The question was which share of O replaced by S gave LiO (P6_3/mmc) a lattice parameter a of 3.47 Å, within 0.05 Å. It was answered with calculations using PBEsol in VASP. Calculations could be carried out only at 0, 25, 50, 75 and 100 %.

At 100 %, the first run gave 3.94 Å.

A value that was too high came from the first run, which had used the setting at the end of the range. The search therefore continued with 75 % on the only side left, and this run gave 3.80 Å.

A linear estimate from the last two runs put the target at about 16 %, so the next run was made at the nearest available setting, 25 %. It gave 3.37 Å.

Because the target lay between the results for 25 % and 75 %, the search continued at 50 %. This gave 3.62 Å.

No setting satisfied the tolerance. The results for the neighbouring settings 25 % and 50 % enclosed the target of 3.47 Å, and the closer one was for 25 %, at 3.37 Å. A straight line through both results crossed the target at about 35 %.